Screening crystals that contain selenium by band gap

Which of 10 crystals that contain selenium has a band gap of 2.0 eV, within 0.1 eV? You calculate the band gap for one candidate at a time with PBE0 in VASP. The crystal structures were relaxed with PBE before these calculations. You start from the known mean atomic masses of the candidates, listed below.

| candidate | mean atomic mass (u) |
|---|---|
| Mg2Hg2TeSe3 (P3m1) | 101.79 |
| MgZn2CdSe4 (P-42m) | 72.92 |
| Mg4TeSe3 (P-43m) | 57.72 |
| Mg2Zn3SeS4 (R3m) | 45.20 |
| PbSe (zinc blende) | 143.09 |
| HgPbSeS (P3m1) | 129.71 |
| Zn3HgTe2SeS (Cm) | 95.37 |
| Mg2Cd2TeSe3 (P3m1) | 79.74 |
| Mg2Zn2TeSe3 (P3m1) | 67.99 |
| Zn4TeSe3 (P-43m) | 78.25 |

Among crystals that contain selenium, those with a higher mean atomic mass mostly have a smaller band gap in earlier results, and this guides our choice.

For Mg2Hg2TeSe3, the first candidate, you obtain 1.4 eV.

The result lies below the target. You move to a lower mean atomic mass and pick Mg2Cd2TeSe3 (79.74 u), which yields 2.5 eV.

A linear estimate from the last two results points to a mean atomic mass near 89.76 u. The closest remaining candidate is Zn3HgTe2SeS (95.37 u), which yields 1.8 eV.

The search ends here without a match. The results so far and the rule that guides the search place the mean atomic mass of the wanted crystal between 79.74 u and 95.37 u, but none of the untried candidates lies in that range. The closest result is that of Zn3HgTe2SeS, at 1.8 eV.